We ask at which biaxial strain in the (0001) plane the strain normal to the plane of VSnSe2S2 (P3m1) reaches -2.0 %, within 0.2 %. rev-vdW-DF2 calculations in VASP answer this. Calculations are available only at -1.6, -0.8, +0.8 and +1.6 %.

A first run at -0.8 % yields 0.7 %.

So far the value is too high. The next setting is +1.6 %, chosen because a crystal that is stretched in a plane usually gets thinner across it. It gives -2.0 %.

This value is close enough to -2.0 %. The search is complete after two runs.